## Search over the strain along [100] under uniaxial stress for a desired maximum zone-centre phonon frequency without LO shift of HfGeO4 (I4_1/a)

For HfGeO4 (I4_1/a), the aim is a maximum zone-centre phonon frequency without LO shift of 760.2 cm⁻¹ within 0.9 cm⁻¹. The strain along [100] under uniaxial stress is varied, and each setting is calculated with PBEsol in the unnamed code. The calculations are restricted to the following settings: -1.2, 0, +1.2 and +2.4 %.

The first run, at 0 %, gives 770.5 cm⁻¹. That result is too high. To see which direction lowers it, a second run is made at +2.4 %, giving 760.0 cm⁻¹. The search is therefore complete after two runs.